A screen of sheets that contain chlorine for a chosen ionisation energy

We search 11 sheets that contain chlorine for an ionisation energy of 8.01 eV, within 0.10 eV, and calculate the ionisation energy for one candidate at a time with PBE+D3(BJ) in GPAW. From earlier calculations, I already know the band gap of every candidate:

| candidate | form | band gap (eV) |
|---|---|---|
| YCl3 | 2 layers | 4.81 |
| Re3Se4Cl | single layer | 1.15 |
| CaMg2Cl6 | 2 layers | 5.41 |
| TiNiCl6 | single layer | 1.35 |
| CdCl2 | parallel, Cl over Cd | 3.77 |
| LiGaCl4 | 2 layers | 3.20 |
| Al2PCl | single layer | 0.67 |
| AlAgCl4 | single layer | 3.16 |
| CaMgCl4 | 2 layers | 5.33 |
| Bi2PICl2 | 2 layers | 1.07 |
| AlCl3 | 5 layers | 5.32 |

Among sheets that contain chlorine, a larger band gap mostly goes with a higher ionisation energy, according to earlier results. This guides which candidate I pick next. Our first calculation treats AlAgCl4 and gives an ionisation energy of 6.36 eV. Because the result is too low, we move to a larger band gap and choose CaMg2Cl6 (5.41 eV). Its result is 8.12 eV. The last two results suggest, by a straight line, a band gap of about 5.27 eV for the target. Among the candidates left, AlCl3 (5.32 eV) is nearest, and its result is 7.41 eV. This is below the target, so we pick a crystal with a larger band gap next: CaMgCl4, with a band gap of 5.33 eV. It gives 8.08 eV. This matches 8.01 eV within the tolerance, so the search ends here after four runs.